The 11 crystals that contain strontium considered here are calculated one at a time with r2SCAN+D3(BJ) in GPAW, until one gives a minimum direct gap of 5.11 eV within 0.30 eV. The calculations start from structures relaxed beforehand with PBEsol.

The known mean atomic masses of the candidates are as follows.

```
candidate   structure  mean atomic mass (u)
SrMgSe2          R-3m                    67
SrCdF4           R-3m                    46
Sr2SnO4        I4/mmm                    51
SrMg2Bi2        P-3m1                   111
SrMg2Sb2        P-3m1                    76
SrMg2As2        P-3m1                    57
SrF2         fluorite                    42
BaSrGa4Te8         C2                   109
SrLiAlF6         P312                    26
SrLiGaP2        I-4m2                    45
SrCd2As2        P-3m1                    92
```

Among crystals that contain strontium, a higher mean atomic mass has mostly gone with a smaller minimum direct gap in earlier results, and the choice is guided by this. The search begins with SrMg2As2, which gives 2.29 eV. With the result below the target, SrLiAlF6 follows, having a mean atomic mass of 26 u, which is lower. Its result is 8.41 eV. The straight line through the two most recent results meets the target at a mean atomic mass of about 43 u. Nearest of the rest is SrF2, at 42 u, with a result of 7.79 eV. The value lies above the target, so Sr2SnO4, whose mean atomic mass of 51 u is higher, is calculated next, giving 3.97 eV. From the last two results, a linear estimate suggests a mean atomic mass of about 48 u. The remaining candidate nearest to this is SrCdF4 (46 u), giving 5.29 eV. With the target of 5.11 eV met within the tolerance, the search ends here, after five runs, with this crystal.